Which strain along [0001] under uniaxial stress gives YAlO3 (R32) the wanted band gap

Using GPAW with HSE06@PBE, we vary the strain along [0001] under uniaxial stress for YAlO3 (R32) until its band gap comes to 5.89 eV, within 0.01 eV. Structures used here come from earlier relaxations with PBEsol. Only the settings -3, -2, -1 and 0 % can be computed, and the search is restricted to them.

We start at 0 % and obtain 6.04 eV. Run one was made at the edge of the available settings. Its value was too high, which leaves settings on one side only. Setting -2 % comes next and gives 5.89 eV. The result is close enough to 5.89 eV, and no further runs are needed.